Searching crystals of three elements for a target formation energy

One at a time, candidates from 11 crystals of three elements are calculated with r2SCAN in the unnamed plane-wave code until one shows a formation energy of -0.56 eV/atom, within 0.09 eV/atom. Previous calculations provide the mean nearest-neighbour distance for all candidates.

| candidate | mean nearest-neighbour distance (Å) |
|---|---|
| ScZnSi (P-6m2) | 2.56 |
| MgSiO3 (R-3) | 1.81 |
| VWSi4 (Cmmm) | 2.57 |
| MnCuSb (I-4m2) | 2.63 |
| ZnTe2O5 (Pbcn) | 1.91 |
| Na3PO4 (I-42m) | 1.83 |
| Nb5WSi4 (P4/mmm) | 2.74 |
| Hf2Nb3N5 (R-3m) | 2.22 |
| VMoN2 (Pnnm) | 2.10 |
| Ta2CoNi (Pmmm) | 2.67 |
| InPd6Sn (Fm-3m) | 2.83 |

Earlier results for crystals of three elements show that those with a larger mean nearest-neighbour distance mostly have a higher formation energy. This relation guides the choice among the candidates.

1. The calculation for the first candidate, Nb5WSi4, yields -0.23 eV/atom.
2. This is too high, so a crystal with a smaller mean nearest-neighbour distance comes next: MnCuSb, with a mean nearest-neighbour distance of 2.63 Å. It gives -0.14 eV/atom.
3. Contrary to the rule of thumb, the result for MnCuSb moved away from the target. The mean nearest-neighbour distance does not settle the matter, so further candidates follow. Since the value is too high, ScZnSi is chosen next for its smaller mean nearest-neighbour distance of 2.56 Å. It yields -0.55 eV/atom.

This crystal is therefore the one sought, and the search ends.